We want the band gap of SF6 (Im-3m) to be 9.612 eV, give or take 0.010 eV. The setting we change is the pressure. Each run is an HSE06+D3 calculation in VASP 6.6.1. Pick from 0, 2, 4, 6 and 8 GPa. Those are the only settings we can run.

At 0 GPa, the first run gives 9.321 eV. The first run sat at one end of the settings, and the value was too low. There is nowhere to go but the other way. So the next run uses 4 GPa, which gives 9.446 eV. From the last two runs, a linear estimate puts the target at about 9.3 GPa. We take 8 GPa, the closest available. It gives 9.608 eV. This is close enough to the target of 9.612 eV, and we stop after three runs.